Among 11 crystals that contain silicon, we look for one with a mean nearest-neighbour distance of 2.340 Å, to within 0.030 Å. Calculations use PBEsol in VASP 6.6.1, one candidate per run.

The mean atomic mass of each candidate is already known and listed below:

| candidate | mean atomic mass (u) |
|---|---|
| Si12GeC3 (Pm) | 27.9 |
| HfTiW2Si4 (Pm) | 88.3 |
| Nb2NiIrSi2 (R-3m) | 82.1 |
| Si3Sn3N8 (Pm) | 39.5 |
| ScAuSi (half-Heusler) | 90.0 |
| ZrTi2TaSi4 (Fmmm) | 60.0 |
| CoNiIrSi6 (I4mm) | 53.2 |
| Co2Pd2PtSi5 (P4mm) | 66.6 |
| W2SiC (P-6m2) | 101.9 |
| NiPtSi2 (Pmn2_1) | 77.5 |
| HgSiO3 (C2/m) | 55.3 |

The choice is guided by earlier results for crystals that contain silicon, where a higher mean atomic mass mostly went along with a larger mean nearest-neighbour distance.

The calculation for ScAuSi, our first candidate, gives a mean nearest-neighbour distance of 2.649 Å. That result is too high, so a crystal with a lower mean atomic mass comes next: Co2Pd2PtSi5, whose mean atomic mass is 66.6 u. It gives 2.488 Å. A straight line through the last two results puts the target at a mean atomic mass of about 45.1 u. Of the remaining candidates, Si3Sn3N8 comes closest, with 39.5 u, and gives 1.818 Å. Following a straight line through the last two points, we look for a mean atomic mass near 60.6 u. That leads to ZrTi2TaSi4 (60.0 u), with a result of 2.632 Å. A linear estimate based on the last two results gives a mean atomic mass of about 52.6 u. The closest remaining candidate, CoNiIrSi6 with 53.2 u, gives 2.332 Å. The result is close enough to 2.340 Å, so we have found the crystal we were after.